Using MACE-MPA-0 in MACE 0.3.16, we determine at which share of Cd replaced by Mg the volume per atom of ZnCdO2 (P3m1) comes to 13.951 Å³, within 0.100 Å³. The data set covers the settings 0, 25, 50, 75 and 100 % and no others.

The search starts at 75 %, and the value there is 12.798 Å³. This is too low, and with only one run it is not yet clear which way to go. A second run is therefore made at 50 %, giving 13.385 Å³. From the last two runs, a linear estimate places the target at roughly 26 %. The next run is at 25 %, the closest available setting, and yields 13.992 Å³. Since this lies within the tolerance, the search is finished.